## Finding the biaxial strain in the (0001) plane at which Bi2Te3 (R-3m) reaches a given volume per atom

The aim was to find the biaxial strain in the (0001) plane at which the volume per atom of Bi2Te3 (R-3m) reached 33.599 Å³, within 0.060 Å³. Calculations with PBE+D3(BJ) in VASP were used to answer this. Only the settings -2, -1, 0, +1 and +2 % were available for the runs.

At −2 %, the first run gave 33.009 Å³. The current value was too low, and stretching a crystal usually gives it more volume. Accordingly, −1 % was chosen as the next setting. Its run gave 33.308 Å³. The last two runs, joined by a straight line, pointed to about 0.0 %. At 0 %, the closest available setting, the result was 33.623 Å³. This met the tolerance, and no further runs were needed. In total, three runs were made.